# Cadmium-doped crystals screened by change in volume per atom

Task: among 10 cadmium-doped crystals, find one whose change in volume per atom is 1.4 %, within 0.1 %. The change in volume per atom comes from PET-OMat-S calculations in UPET 0.3.1, done one at a time.

Previous calculations provide the distance to the site's neighbours for all candidates:

| candidate | crystal structure | defect | mean distance to neighbours (Å) |
|---|---|---|---|
| TiZnO3 | R-3 | Cd-doped, cell of 40 atoms | 2.289 |
| FeCo | CsCl type | Cd-doped, cell of 32 atoms | 2.587 |
| TiV3Al2C2 | P3m1 | Cd-doped, cell of 32 atoms | 2.889 |
| Al2SbP | Pmm2 | Cd-doped, cell of 24 atoms | 2.635 |
| ScGa2InO6 | R3 | Cd-doped, cell of 40 atoms | 2.275 |
| InCuSe2 | I-42d | Cd-doped, cell of 32 atoms | 2.666 |
| Al5Mo | R-3c | Cd-doped, cell of 36 atoms | 2.855 |
| Zn3Hg2Se5 | R3m | Cd-doped, cell of 30 atoms | 2.684 |
| GaN | wurtzite | Cd-doped, cell of 36 atoms | 2.208 |
| AlAgTe2 | Pm | Cd-doped, cell of 32 atoms | 2.966 |

Among cadmium-doped crystals, a larger distance to the site's neighbours mostly goes with a smaller change in volume per atom, according to earlier results. The search uses this as a guide. For a start, Cd-doped TiZnO3 is taken. Its change in volume per atom is 1.9 %. Too high. The search moves to a larger distance to the site's neighbours and takes Cd-doped FeCo (2.587 Å). Its result is 2.0 %. For Cd-doped FeCo the value went the wrong way, contrary to the rule of thumb. The distance to the site's neighbours alone does not decide the outcome, and the search continues. Since the value is too high, Cd-doped Zn3Hg2Se5 is chosen next for its larger distance to the site's neighbours, 2.684 Å. It gives 1.6 %. The value lies above the target, so the next candidate needs a larger distance to the site's neighbours. Cd-doped TiV3Al2C2, with 2.889 Å, gives 1.4 %. This is the crystal the search was aiming for.